### Screening crystals with the rock-salt structure for a target minimum direct gap

This search covers 12 crystals with the rock-salt structure. The target minimum direct gap is 2.495 eV, with a tolerance of 0.100 eV. One candidate at a time is calculated with PBEsol, using FLEUR. The geometries come from an earlier relaxation with PBE, a separate method. The table below lists the mean atomic mass of each candidate. These values are already known.

| candidate | mean atomic mass (u) |
|---|---|
| GaN | 41.87 |
| KBr | 59.50 |
| PbS | 119.63 |
| CsCl | 84.18 |
| KCl | 37.27 |
| LiH | 3.97 |
| NaCl | 29.22 |
| LiCl | 21.20 |
| SrS | 59.84 |
| RbCl | 60.46 |
| SrTe | 107.61 |
| TlCl | 119.91 |

Earlier results for crystals with the rock-salt structure show a pattern. Those with a higher mean atomic mass mostly have a smaller minimum direct gap. This guides our choice among them.

The first crystal tried is LiH. The result is 2.740 eV.

The value is too high. We therefore choose a crystal with a higher mean atomic mass. That crystal is LiCl, with 21.20 u. It gives 6.078 eV.

LiCl did not bring the value closer to the target. The rule of thumb fails in this case. So the mean atomic mass does not settle everything. We go on with the search. Since the result is too high, the next candidate has a higher mean atomic mass. It is SrTe, whose mean atomic mass is 107.61 u. The calculation gives 2.429 eV.

The result lies within the tolerance. So this is the crystal sought.